## Candidates among crystals of two elements with a prescribed minimum direct gap

Sought: a crystal among 10 crystals of two elements whose minimum direct gap is 2.83 eV, within 0.30 eV. The minimum direct gap is obtained with r2SCAN0 in VASP 6.6.1, for one candidate at a time. The structures used here were obtained beforehand by relaxation with HSE06+D3.

Below, the mean atomic mass, already known for every candidate, is listed.

```
candidate,structure,mean atomic mass (u)
CS2,rutile,25
SiS2,CdI2 type,31
CO2,Pbcn,15
CO2,Pnma,15
CO2,rutile,15
Se2C,rutile,57
GaS,R-3m,51
GaSe,R-3m,74
Se2C,P4_2/mnm,57
Te2C,rutile,89
```

The choice was guided by earlier results for crystals of two elements, in which the minimum direct gap is mostly smaller where the mean atomic mass is higher.

The search begins with Se2C (rutile), which gives 4.16 eV.

The last value lies above the target. Moving to a higher mean atomic mass, GaSe (74 u) is calculated, and 2.63 eV is obtained.

The target 2.83 eV is thereby met, so this crystal was taken as the one looked for.